Using LDA in CP2K 2026.2, I vary the biaxial strain in the (001) plane until the volume per atom of GeO2 (rutile) is 9.09 Å³ to within 0.03 Å³. I can only run the calculations at -2, -1, 0, +1 and +2 %.

At -1 % the result is 8.95 Å³. The current value is too low, and stretching a crystal usually gives it more volume. That points me to +1 %, which came out at 9.21 Å³. By a straight line through the last two results, the target lies at about +0.1 %. I ran the nearest setting, 0 %, and got 9.08 Å³. That meets the target: 0 % gives 9.08 Å³, after three runs in total.